### Setting the density of PbS (rock salt) by share of S replaced by Se

Target: a density of 7.859 g/cm³ for PbS (rock salt), within 0.030 g/cm³. Setting: share of S replaced by Se. Method: PBE in GPAW. For this, the options are 0, 25, 50, 75 and 100 %, with nothing outside that list.

At 0 %, the first result is 7.339 g/cm³. Run one used an extreme setting, and its value was too low. That leaves settings on one side only, and 50 % comes next, giving 7.637 g/cm³. Right direction, but still short of the target. The next run is further along, at 75 %, and gives 7.784 g/cm³. Still not far enough, although the direction was right. At 100 %, the result is 7.929 g/cm³. The target of 7.859 g/cm³ lies between what 75 % and 100 % give, and those two are neighbours, so no setting remains to try. Neither result is within tolerance. The best available is 100 % with 7.929 g/cm³, and linear interpolation suggests about 88 %.